### The shear strain between [0001] and [1-100] at which ZrTi2Nb2N5 (R3m) reaches a target mean nearest-neighbour distance

The question here is which shear strain between [0001] and [1-100] gives ZrTi2Nb2N5 (R3m) a mean nearest-neighbour distance of 2.1595 Å, within 0.0030 Å. We calculate the mean nearest-neighbour distance with PBE, using Quantum ESPRESSO. Our runs are limited to the settings 0, +1.5, +3 and +4.5 %.

We begin with a run at 0 %, which gives 2.1806 Å. I start at one end of the range, and the result is too high. This leaves settings on one side only. With +1.5 %, the value becomes 2.1656 Å. We keep the direction of the last step and go further, to +4.5 %, where we get 2.1351 Å. The runs at +1.5 % and +4.5 % fall on opposite sides of the target. We try +3 % in between and get 2.1503 Å. The search ends here without a setting that works. Between +1.5 % and +3 % the result crosses 2.1595 Å, but both values fall outside the tolerance. Of the two, +1.5 % comes closest with 2.1656 Å. A straight line between them hits the target at roughly +2.1 %.